Searching films that contain arsenic for a given minimum direct gap

The task is to find, among 13 films that contain arsenic, one whose minimum direct gap is 0.310 eV within 0.050 eV. The minimum direct gap comes from r2SCAN+D3(BJ)-ATM calculations in the unnamed plane-wave code, run for one candidate at a time. For each candidate, the mean nearest-neighbour distance from earlier calculations is as follows.

```
candidate,crystal structure,film,mean nearest-neighbour distance (Å)
In4AsP3(11-20),P3m1,6.3 Å,2.538
Al6As5P(10-10),P31m,12.1 Å,2.400
Al3InBAs5(11-20),R3m,3.9 Å,2.292
AlInSbAs(11-20),P3m1,6.6 Å,2.535
Sr2ZnAsP(110),Cmc2_1,4.1 Å,2.575
In2AgAsSe2(100),I-4m2,4.3 Å,2.545
La5As4P(010),Immm,6.1 Å,2.959
BaCd2As2(10-11),P-3m1,13.9 Å,2.799
AlGa3As2P2(010),Cm,9.8 Å,2.360
Ga2BSbAs2(11-20),P3m1,9.7 Å,2.268
Ga2InAs3(100),Imm2,10.2 Å,2.465
Ga2SbAs(11-20),P3m1,6.3 Å,2.482
AlGaIn4As6(010),Cm,18.9 Å,2.514
```

The choice follows a trend seen in earlier results for films that contain arsenic: those with a larger mean nearest-neighbour distance mostly have a smaller minimum direct gap.

I started with Sr2ZnAsP(110) and got a minimum direct gap of 1.417 eV. To bring the value down, the next candidate has a larger mean nearest-neighbour distance: La5As4P(010) (2.959 Å). The result is 0.344 eV. That result is within the tolerance of the target, so this is the crystal the search was after.